For Cd2TeSe (P3m1), the biaxial strain in the (11-20) plane is varied until the mean nearest-neighbour distance reaches 2.640 Å within 0.001 Å. All runs use LDA in VASP. Only the settings -1.5, -1, -0.5 and 0 % are supported for runs.

Starting at 0 %, the run returns 2.654 Å. The result is too high, and because stretching a crystal usually moves its atoms apart, the search moves to −1 %. This run gives 2.644 Å. Drawing a straight line through the last two results puts the target near −1.40 %. The next run uses −1.5 % and gives 2.640 Å. The result matches the target 2.640 Å within the tolerance, so no further runs are needed.